The aim is a volume per atom of 22.685 Å³ (tolerance 0.050 Å³) for Ge (diamond), to be reached by varying the biaxial strain in the (110) plane. Calculations use PBEsol in GPAW. The accessible settings are restricted to -3, -2, -1 and 0 %.

At -3 %, the initial calculation yields 22.032 Å³.

-2 % is chosen next because the value is too low and stretching a crystal usually gives it more volume. This run gives 22.334 Å³.

Drawing a straight line through the last two results points to about -0.8 %. The run at -1 %, closest to this, gives 22.660 Å³.

This lies within the tolerance, and the search ends after three runs.